Among 13 crystals that contain palladium, which one has a shear modulus of 64.14 GPa, within 2.00 GPa? SevenNet-l3i5 calculations in SevenNet are run for one candidate at a time. From earlier calculations, the candidates have the following values of formation energy.

<table>
<tr><th>candidate</th><th>structure</th><th>formation energy (eV/atom)</th></tr>
<tr><td>ZrPd6Mo</td><td>Pmm2</td><td>-0.40</td></tr>
<tr><td>Cu3Pd</td><td>Cu3Au type</td><td>-0.11</td></tr>
<tr><td>TiPd7</td><td>Fm-3m</td><td>-0.33</td></tr>
<tr><td>TiV3Co3PdSi4</td><td>Pm</td><td>-0.64</td></tr>
<tr><td>Ag2PdSn</td><td>Pm</td><td>-0.20</td></tr>
<tr><td>VFeNi3Pd3</td><td>P-4m2</td><td>-0.10</td></tr>
<tr><td>Ni2Pd</td><td>P-3m1</td><td>0.06</td></tr>
<tr><td>In2Pd3PCl</td><td>R3m</td><td>-0.49</td></tr>
<tr><td>Pd4SiGe3</td><td>Pm</td><td>-0.48</td></tr>
<tr><td>MnCoPd3Pt3</td><td>P-4m2</td><td>-0.18</td></tr>
<tr><td>Pd3IrSi4</td><td>Pm</td><td>-0.58</td></tr>
<tr><td>NiPdSi2</td><td>P2_1/m</td><td>-0.50</td></tr>
<tr><td>MnFeCo2Ni2Pd2</td><td>Pmmm</td><td>0.03</td></tr>
</table>

In earlier data on crystals that contain palladium, candidates whose formation energy is higher mostly also have a shear modulus that is higher. The next pick relies on this. First candidate: ZrPd6Mo, with 42.60 GPa. Too low. Next is a crystal with a higher formation energy, Cu3Pd at -0.11 eV/atom. Result: 51.45 GPa. Too low, so the search moves to a higher formation energy. Ni2Pd has 0.06 eV/atom and gives 64.22 GPa. This is the crystal searched for. The search ends.